**Finding the pressure that gives MgBi2O5 (Cmcm) the wanted volume per atom**

Calculations with PBEsol in VASP 6.6.1 were used to determine the pressure for which MgBi2O5 (Cmcm) reaches a volume per atom of 14.31 Å³, within 0.06 Å³. Calculations are available only at 0, 3, 6 and 9 GPa, so the answer is limited to these settings.

The search began at 0 GPa, where the value is 15.50 Å³. It is known that pressure lowers the volume per atom. As the value so far is too high, the search turned to 3 GPa, where the result was 15.07 Å³. By a linear estimate from the last two results the target lies near 8.3 GPa, so the next run was at 9 GPa, the closest available, giving 14.34 Å³. This lies within the tolerance around the target of 14.31 Å³, so the search ends after three runs.